# Which pressure gives AlGaAsP (Pmc2_1) the wanted lattice parameter a

The task was to set the pressure so that AlGaAsP (Pmc2_1) had a lattice parameter a of 3.938 Å, within 0.002 Å. Calculations with PBE+D3 in GPAW answered it. The answer had to come from runs at 0, 0.5, 1, 1.5 and 2 GPa. Those were the only settings allowed.

At 0 GPa, the first run gave 3.956 Å. The current value was too high. The next step followed from the fact that pressure usually shortens the lattice parameters. We chose 0.5 GPa. It gave 3.947 Å. A straight line through the last two runs reached the target at about 1.00 GPa. The nearest available setting was 1 GPa. It gave 3.939 Å. That fell within the tolerance. No further run was needed.